Finding the share of P replaced by As that gives Au2P3 (C2/m) the lattice parameter c we want

Our task is to find the share of P replaced by As at which Au2P3 (C2/m) has a lattice parameter c of 4.728 Å, within 0.004 Å. We shall do this by running r2SCAN calculations in VASP. You cannot pick any setting you like, though. A run can be carried out at 0, 5.56, 8.33 and 16.67 % only.

The first run, at 5.56 %, gives 4.759 Å.
We are above the target, and we cannot tell from one result which way to go. A run at 16.67 % gives 4.809 Å.
The result moved away from the target, so we turn round and try 0 %, which gives 4.730 Å.
This lies within the tolerance, so the search is finished after three runs.